We seek the biaxial strain in the (10-10) plane at which ZnS (P6_3mc) has a mean nearest-neighbour distance of 2.3302 Å, to within 0.0008 Å. The answer comes from Stillinger-Weber calculations run in LAMMPS. Calculations are available only at -1.5, -1, -0.5 and 0 %.

The initial run is made at 0 % and gives 2.3404 Å. Because stretching a crystal usually moves its atoms apart, the search can respond to a value that is too high in a definite way. It continues with -0.5 %. That run gives 2.3352 Å. The last two runs define a straight line that meets the target at roughly -0.98 %. The setting -1 % lies closest to this. It gives 2.3298 Å. With this value the target is reached within the tolerance. The search is complete.

For reference, the runs are listed below. The order follows the sequence of the calculations.

```
strain (%)  mean nearest-neighbour distance (Å)
0                                        2.3404
-0.5                                     2.3352
-1                                       2.3298
```